The aim is a static permittivity of 35.97 (tolerance 0.30) for Li2ZrN2 (P-3m1), to be reached by adjusting the strain along [11-20] under uniaxial stress. All runs are carried out with VASP at the PBEsol level. No settings other than -1.5, 0, +1.5 and +3 % are available for runs.

Starting at +3 %, the calculation yields 39.78. At the outermost setting used in the first run, the value came out too high, which leaves only the settings on one side. Of these, +1.5 % is taken next and gives 35.99. With this result inside the tolerance, the search is complete after two runs.